## Picking one of the crystals that contain lithium by its formation energy

Our goal is a crystal with a formation energy of −0.632 eV/atom, within 0.100 eV/atom, among 14 crystals that contain lithium. With r2SCAN in VASP, we calculate one candidate at a time until we find one.

From earlier calculations we know the mean nearest-neighbour distance of each candidate, and these values are collected in the table that follows.

| candidate | mean nearest-neighbour distance (Å) |
|---|---|
| KLiTa2O6 (Cmmm) | 2.12 |
| LiF (zinc blende) | 1.85 |
| LiZr (P4/nmm) | 2.99 |
| LiAl3 (P6_3/mmc) | 2.81 |
| LiZnF3 (Pnma) | 1.94 |
| NaLiY2Te4 (Cm) | 3.02 |
| LiBi (P4/mmm) | 3.17 |
| NaLi2LaBi2 (P-3m1) | 2.99 |
| Li2MoGeO6 (R-3) | 1.90 |
| Li6SbAs (P4/nmm) | 2.71 |
| Li6NCl3 (P-3m1) | 2.26 |
| LiScS2 (P3m1) | 2.45 |
| KLiTaNbO6 (R3) | 2.00 |
| Li2AgAu (Heusler) | 2.69 |

For crystals that contain lithium, earlier results suggest that a larger mean nearest-neighbour distance mostly goes with a higher formation energy. This trend helps us decide which candidate to try next.

The calculation for LiZnF3, our first candidate, yields −2.816 eV/atom. Too low. A crystal with a larger mean nearest-neighbour distance should bring us closer, so we try LiAl3 with 2.81 Å, which gives −0.073 eV/atom. From the last two results, a linear estimate gives a mean nearest-neighbour distance of roughly 2.63 Å. Among the candidates left, Li2AgAu is nearest with 2.69 Å. The result is −0.379 eV/atom. Because the value is above the target, we look for a smaller mean nearest-neighbour distance and take LiScS2 (2.45 Å). Its result is −2.012 eV/atom. No untried candidate has a mean nearest-neighbour distance between 2.45 Å and 2.69 Å, which is the range that the results so far and the guiding rule point to for the crystal we are after. The search for a crystal meeting the target of −0.632 eV/atom therefore finishes after four runs without a match, and the best result remains that of Li2AgAu, at −0.379 eV/atom.